Calculations with PET-OMat-S in UPET 0.3.1, carried out for one candidate at a time, are used to find which of 10 crystals that contain tin has a density of 4.225 g/cm³ within 0.200 g/cm³. The following table gives the known mean atomic mass of every candidate.

| candidate | structure | mean atomic mass (u) |
|---|---|---|
| Sn3N4 | P31c | 58.88 |
| Si5Sn2C | P-42m | 48.73 |
| Mn3Fe3Sn2 | P4mm | 71.22 |
| Cu3Ag3Sn2 | R-3m | 93.96 |
| CuSn4 | I4/mmm | 107.68 |
| SiGe3Sn4 | P3m1 | 90.10 |
| Sn4PbTe5 | I4/mmm | 132.00 |
| NaLaSn2S6 | P4/mmm | 59.17 |
| Si6SnC7 | R3m | 26.52 |
| SnPbSe2 | R-3m | 120.96 |

The choice of candidates rests on a trend seen in earlier results for crystals that contain tin, where a higher mean atomic mass mostly comes with a higher density.

The initial calculation, for Mn3Fe3Sn2, yields 8.384 g/cm³. The value lies above the target. The search therefore moves to Si6SnC7, with a lower mean atomic mass of 26.52 u, and obtains 3.907 g/cm³. As the result falls short of the target, the next candidate has a higher mean atomic mass. This is Sn3N4, at 58.88 u, which gives 5.625 g/cm³. A result above the target calls for a crystal with a lower mean atomic mass. The next candidate, Si5Sn2C (48.73 u), gives 3.940 g/cm³. The search ended without a match. The results so far and the rule that guided the search place the wanted crystal at a mean atomic mass between 48.73 u and 58.88 u, but none of the untried candidates lies in that range. The closest result was that of Si5Sn2C, at 3.940 g/cm³.